For NaPTeSe (P3m1), the aim is to locate the pressure at which the lattice parameter c equals 6.8788 Å within 0.0200 Å. The runs below were done with rSCAN in VASP 6.6.1. For this question the available runs cover 0, 1.5, 3 and 4.5 GPa only.

The opening run is made at 1.5 GPa and comes out at 7.0397 Å. So far the result is too high. It is known that pressure usually shortens the lattice parameters, so 4.5 GPa is the natural next step, and it gives 6.8296 Å.

Since the target falls between the values found at 1.5 GPa and at 4.5 GPa, 3 GPa is tried next. It gives 6.9317 Å. The search ends without a setting inside the tolerance. The target of 6.8788 Å lies between the results for 3 GPa and 4.5 GPa, which are neighbours among the available settings, but both miss it. The closest is 4.5 GPa, with 6.8296 Å. Interpolating linearly between them places the target at roughly 3.8 GPa.

All runs from the steps above are collected in the table below, kept in the order in which they were done.

```
pressure (GPa),c (Å)
1.5,7.0397
4.5,6.8296
3,6.9317
```